Among 8 crystals that contain tellurium, we search for one with a density of 6.290 g/cm³, within 0.090 g/cm³, calculating each candidate in turn with CHGNet 0.3.0 in the chgnet package.

We already know the mean atomic mass for all candidates. Here are the values.

\begin{tabular}{lrr}
\hline
candidate & structure & mean atomic mass (u) \\
\hline
CoTe & NiAs type & 93.27 \\
CeTe & rock salt & 133.86 \\
GeTe & zinc blende & 100.11 \\
Hg4TeSeS2 & P-4m2 & 134.13 \\
MgTe2 & Pa-3 & 93.17 \\
ZnCu2SnTe3S & P1 & 90.76 \\
CdHgTeSe & R3m & 129.89 \\
AsTe & rock salt & 101.26 \\
\hline
\end{tabular}

Among crystals that contain tellurium, a higher mean atomic mass mostly goes with a higher density, according to earlier results. The search uses this to pick its next candidate.

We begin with GeTe, which gives 4.547 g/cm³.

That is too low, so we pick a crystal with a higher mean atomic mass: CdHgTeSe, with 129.89 u. It gives 6.493 g/cm³.

Since the value lies above the target, we choose AsTe for its lower mean atomic mass, 101.26 u. Its result is 6.457 g/cm³.

For a crystal that meets the target of 6.290 g/cm³, the results and the search rule call for a mean atomic mass from 100.11 u to 101.26 u. That is where the search stops, because no untried candidate falls in the range. The closest value so far, 6.457 g/cm³, belongs to AsTe.